Searching crystals of two elements for a set band gap

Which of 10 crystals of two elements had a band gap of 2.924 eV, within 0.200 eV? We calculated one candidate after another with HSE03 in VASP 6.6.1. The structures had been relaxed beforehand with PBE+D3(BJ). Below is the mean atomic mass of each candidate, which was known before the search.

| candidate | mean atomic mass (u) |
|---|---|
| SnSe2 (CdI2 type) | 92.22 |
| P2O3 (Pccn) | 21.99 |
| Sb2O3 (Pccn) | 58.30 |
| Bi2O3 (Pccn) | 93.19 |
| PtSe2 (CdI2 type) | 117.67 |
| As2O3 (Pccn) | 39.57 |
| SbTe (P6_3/mmc) | 124.68 |
| HfCl4 (P2/c) | 64.06 |
| ZrS2 (CdI2 type) | 51.78 |
| InSe (R3m) | 96.90 |

We relied on a trend seen earlier for crystals of two elements, where those with a higher mean atomic mass mostly had a smaller band gap.

First, InSe was calculated and gave 0.891 eV.

Since the result was too low, we chose Sb2O3, with a lower mean atomic mass of 58.30 u. It gave 2.605 eV.

The linear estimate pointed to a mean atomic mass of about 51.12 u. Among the remaining candidates, ZrS2 was nearest with 51.78 u, and it gave 1.216 eV.

Against the rule, the result for ZrS2 was further from the target. Factors other than the mean atomic mass played a part, and the search went on. To bring the value up, we picked P2O3, with a lower mean atomic mass of 21.99 u, and obtained 2.963 eV.

It met the target of 2.924 eV, so no further crystals were examined.